This search looked for a crystal among 11 crystals of three elements whose effective electron mass came to 0.35 mₑ within 0.02 mₑ, calculating each candidate in turn with PBE+rVV10L+U in VASP. The crystal structures had been relaxed beforehand with PBEsol. The minimum direct gap of each candidate was known from earlier calculations and is listed in the table below.

```
candidate,structure,minimum direct gap (eV)
Si3SnO8,C2,3.521
Si3GeO8,C2,4.548
Na5Br2Cl3,Immm,4.265
MgGeN2,R-3m,2.872
ZnGeN2,R-3m,1.270
HfSi3O8,C2,5.032
Ag5Br2Cl3,Immm,0.833
TiSi3O8,C2,5.046
Cu5Br2Cl3,Immm,1.550
CdGeN2,R-3m,0.956
ZrSi3O8,C2,5.118
```

Among crystals of three elements, a larger minimum direct gap had mostly gone with a larger effective electron mass in earlier results, and the candidates were chosen accordingly.

1. The search started with Ag5Br2Cl3, for which the result was 0.23 mₑ.
2. A result that low called for a larger minimum direct gap. The next candidate, CdGeN2, with a minimum direct gap of 0.956 eV, gave 0.11 mₑ.
3. CdGeN2 did not follow the expected trend. Its result lay further from the target, showing that more than the minimum direct gap mattered, and the search continued from there. Since the value was below the target, the search moved to a larger minimum direct gap with ZnGeN2, at 1.270 eV, which gave 0.35 mₑ.

This was the crystal that had been looked for, and the search ended.